In this exercise, the share of In replaced by Ga is varied until the static permittivity of In2O3 (R-3c) lies within 0.06 of 13.83. The static permittivity is calculated with PBEsol in VASP. The settings that can be run are 25, 50, 75 and 100 %, and nothing in between.

We start at 75 % and obtain 14.96. The value is too high. One run alone does not tell the direction, so we try 25 % next and get 13.81. The target of 13.83 is now met within the tolerance, and the search is complete.